The question is at which pressure the density of states near the Fermi level of HfTi5Si6 (Pmmm) reaches 0.56 states/eV per atom, within 0.01 states/eV per atom. Calculations with PBEsol in GPAW answer it. Only the settings 0, 5, 10 and 20 GPa are available for runs.

The first run, at 0 GPa, gives 0.59 states/eV per atom. The opening run used the extreme setting at one end. Its value lay above the target. The remaining candidates all lie on one side of it. Of these, 10 GPa comes next. It yields 0.53 states/eV per atom. A linear estimate from the last two runs puts the target near 5.0 GPa. The run is made at 5 GPa, the closest setting. The result is 0.56 states/eV per atom. This value counts as a match for the target of 0.56 states/eV per atom. The search ends here.